# Searching crystals that contain silicon for a chosen formation energy

Question: which of 11 crystals that contain silicon has a formation energy of 0.102 eV/atom, within 0.020 eV/atom? We calculate the formation energy one candidate at a time, using r2SCAN in the unnamed plane-wave code. The volume per atom of every candidate is already known from earlier calculations. Here they are.

| candidate | structure | volume per atom (Å³) |
|---|---|---|
| Zn2SiGeSb4 | I-4 | 27.959 |
| PdSi | Pnma | 14.763 |
| ZrSi4Ge4C | Imm2 | 19.965 |
| Ta3WSi4Ge4 | Cm | 15.001 |
| LaSi2Ge2 | P-3m1 | 21.713 |
| Si5Sn2C | Cmm2 | 20.400 |
| MoSi2 | I4/mmm | 13.358 |
| SiSnAs2 | I-42d | 24.330 |
| WMoSi2Ge2 | Cmmm | 14.225 |
| TaVSi4 | P6_222 | 13.557 |
| SiGeO4 | C2/m | 9.425 |

Among crystals that contain silicon, a larger volume per atom mostly goes with a higher formation energy. This comes from earlier results. It helps us pick the next candidate.

1. The first candidate is TaVSi4. Its formation energy comes out as -0.429 eV/atom.
2. This is too low. So we pick a crystal with a larger volume per atom: ZrSi4Ge4C, at 19.965 Å³. It gives 0.109 eV/atom.

This crystal meets the target of 0.102 eV/atom within the tolerance. We stop here, after two runs.